The aim is to find the thickness of a film with (10-10) faces at which Pt2Si (P-62m) has a density of states near the Fermi level of 0.266 states/eV per atom to within 0.008 states/eV per atom, using LDA in SIESTA. Relaxation of the structures had been done with PBEsol ahead of these runs. We can carry out calculations at 5.6, 11.2, 16.9 and 22.5 Å, and at no other settings.

At 5.6 Å the result is 0.393 states/eV per atom. Starting from an extreme setting gave a value above the target. That leaves only the settings on one side, and 11.2 Å comes next, at 0.267 states/eV per atom. Close enough to 0.266 states/eV per atom, so the search is complete.